The aim is to find the number of layers at which the ionisation energy of InS (P6_3/mmc) reaches 6.93 eV, within 0.03 eV. This is determined by a series of HSE06@PBE calculations in GPAW. The geometries were taken from an earlier relaxation with PBE+D3(BJ). Within this study, a crystal can be evaluated at 1, 2, 3 and 4 layers only.

The first run, at 2 layers, gives 6.59 eV.

This is below the target, and a single run does not show in which direction to move. A second run is therefore made at 1 layer, giving 6.93 eV.

The target of 6.93 eV is thereby met within the tolerance, and the search stops here.